To find the share of Si replaced by Hf giving SiO2 (rutile) a lattice parameter c of 2.973 Å (tolerance 0.030 Å), a series of LDA calculations was run in VASP. Permitted settings for the runs: 0, 25, 50, 75 and 100 %.

At 75 %, the calculated value is 3.068 Å. As the value is too high and one run gives no direction, a second calculation is performed at 25 %, with the result 2.834 Å. A straight line through the last two points meets the target at about 55 %, so the next run is at 50 %, the nearest available setting. It gives 2.971 Å. The result is within the tolerance, so no further runs are needed. Total: three runs.